We search 12 crystals that contain oxygen for a density of 5.5 g/cm³, within 0.1 g/cm³. One candidate is calculated at a time, with CHGNet 0.3.0 in the chgnet package. The table lists the mean atomic mass of each candidate. These values are already known.

<table>
<tr><th>candidate</th><th>structure</th><th>mean atomic mass (u)</th></tr>
<tr><td>ScPb2BiO6</td><td>P4/mmm</td><td>76.4</td></tr>
<tr><td>La2TiMnO6</td><td>P4/mmm</td><td>47.7</td></tr>
<tr><td>ZrGeO4</td><td>Pmn2_1</td><td>38.0</td></tr>
<tr><td>SiGeO4</td><td>Cmmm</td><td>27.5</td></tr>
<tr><td>InNi2AsO6</td><td>R3</td><td>40.3</td></tr>
<tr><td>RbLaTiO4</td><td>I4mm</td><td>48.0</td></tr>
<tr><td>W3MoO12</td><td>Im-3m</td><td>52.5</td></tr>
<tr><td>LaScO3</td><td>Pnma</td><td>46.4</td></tr>
<tr><td>SiGeSnO6</td><td>P2</td><td>35.0</td></tr>
<tr><td>Li2PdO2</td><td>Immm</td><td>30.5</td></tr>
<tr><td>SrZrO3</td><td>R3m</td><td>45.4</td></tr>
<tr><td>Ti2NbWO8</td><td>Immm</td><td>41.7</td></tr>
</table>

Earlier results for crystals that contain oxygen show that those with a higher mean atomic mass mostly have a higher density. This guides the choice.

We start with SiGeO4. It gives 5.1 g/cm³.

This falls short. The next candidate, Li2PdO2, has a higher mean atomic mass of 30.5 u. Its result is 4.7 g/cm³.

Li2PdO2 goes the wrong way. The mean atomic mass alone does not decide the result. We continue. Since the value falls short of the target, I took InNi2AsO6, whose mean atomic mass is higher at 40.3 u. The result was 6.2 g/cm³.

A straight line through the last two results puts the target at a mean atomic mass of about 35.7 u. Among those left, SiGeSnO6 comes nearest (35.0 u). It gives 3.3 g/cm³.

A linear estimate from the last two results gives a mean atomic mass of about 39.0 u. The closest remaining candidate is ZrGeO4, at 38.0 u. The result is 5.5 g/cm³.

The search is complete. This is the crystal it was looking for.